The aim was to find which of 13 crystals of two elements had a density of 9.414 g/cm³, within 0.500 g/cm³. The density was calculated for one candidate at a time with r2SCAN+SOC in the unnamed code. The mean atomic mass of every candidate was already known and is listed below.

| candidate | mean atomic mass (u) |
|---|---|
| NbMo (Cmmm) | 94 |
| CaTe (NiAs type) | 84 |
| Al2Mo (P6/mmm) | 50 |
| Cu3Pd (I4/mmm) | 74 |
| W2C (P-31m) | 127 |
| Zr2S (P6_3/mmc) | 72 |
| ZrSe (NiAs type) | 85 |
| Nb2P3 (P-6m2) | 56 |
| AgPt7 (Fm-3m) | 184 |
| LaRh2 (cubic Laves) | 115 |
| MoC (P6_3/mmc) | 54 |
| NbMo (R-3m) | 94 |
| Al2Ru (Pnma) | 52 |

The choice of the next candidate was guided by earlier results for crystals of two elements: in these, a higher mean atomic mass was mostly found together with a higher density.

First, AgPt7 was calculated, giving 19.817 g/cm³.

Since the value was too high, NbMo (Cmmm) was calculated next, as its mean atomic mass of 94 u was lower. The result was 9.409 g/cm³.

This was the crystal that had been looked for, and the search ended after two runs.